To find the strain along [010] under uniaxial stress that brings the volume per atom of AlGaIn2N4 (Pm) to 13.326 Å³ (within 0.009 Å³), I ran a series of r2SCAN calculations with VASP 6.6.1. For this one, runs can be done at -1, 0, +1 and +2 % and nowhere in between.

The run at 0 % is the starting point, and it yields 13.213 Å³.

The value so far is too low. Since stretching a crystal usually gives it more volume, the next setting to try is +2 %, and that gives 13.331 Å³.

That meets the target within the tolerance, and the search ends here.